Progress on finding a wanted Debye temperature among crystals of space group P-3m1

Among 10 crystals of space group P-3m1, we look for a Debye temperature of 95.68 K within 9.00 K, running PET-OMat-S calculations in UPET for one candidate at a time. We already know the mean atomic mass of all candidates, as the following table shows.

| candidate | mean atomic mass (u) |
|---|---|
| YScN2 | 40 |
| HfTa2N3 | 97 |
| Hf8Al4CN3 | 99 |
| AuSn2Sb | 139 |
| ZrHfTaN3 | 82 |
| TaRuN2 | 78 |
| MgPb2S3 | 89 |
| Co6AgIr | 82 |
| AlSb2P3 | 61 |
| Cr5NiTe6 | 90 |

Earlier results for crystals of space group P-3m1 show that those with a higher mean atomic mass mostly have a lower Debye temperature, and this guides the choice.

1. For MgPb2S3, the first candidate, we get 251.38 K.
2. The last value lies above the target, so the next candidate needs a higher mean atomic mass. We choose Hf8Al4CN3 (99 u), which gives 396.45 K.
3. The result for Hf8Al4CN3 moves away from the target, against the rule of thumb, so mean atomic mass does not decide everything. We continue the search. We are above the target and move to a higher mean atomic mass: AuSn2Sb, at 139 u, yields 99.25 K.

With this result the crystal matches 95.68 K, and the search stops after three runs.